The task is to find, among 12 crystals of three elements, one with a volume per atom of 18.49 Å³, give or take 0.80 Å³. Candidates are calculated one by one with r2SCAN+rVV10 in VASP 6.6.1. Each candidate comes with a known mean atomic mass, listed here:

```
candidate,structure,mean atomic mass (u)
LaTlS2,P4/mmm,101.85
Ca2PtS3,P-6m2,61.90
SiGeS4,Cmmm,38.16
ZrSeS,P3m1,67.42
Li2TlH3,R-3m,36.88
Ta2PtN4,P4/mmm,87.57
BaTeH6,P4/mmm,33.87
SbAsSe4,P4/mmm,85.43
YBeCl5,P4/mmm,39.31
BAsI6,R-3m,105.89
HgGeCl4,I-4,69.17
AuSbCl4,P4/mmm,76.76
```

Earlier results for crystals of three elements show that those with a higher mean atomic mass mostly have a larger volume per atom as well, which helps to guide the choice.

Beginning with LaTlS2, we obtain a volume per atom of 26.74 Å³.

That is too high, so the next candidate should have a lower mean atomic mass: AuSbCl4, with 76.76 u. It gives 29.39 Å³.

Contrary to the rule of thumb, AuSbCl4 takes us further from the target, a reminder that the mean atomic mass is not the whole story. We carry on. To bring the value down, the next choice has a lower mean atomic mass: YBeCl5, at 39.31 u, giving 21.56 Å³.

Since the value is above the target, a crystal with a lower mean atomic mass comes next. BaTeH6, whose mean atomic mass is 33.87 u, yields 11.63 Å³.

From the last two results, the linear estimate is a mean atomic mass of about 37.63 u. SiGeS4 comes nearest among those not yet tried, with 38.16 u, and gives 18.49 Å³.

This crystal is the one the search set out to find.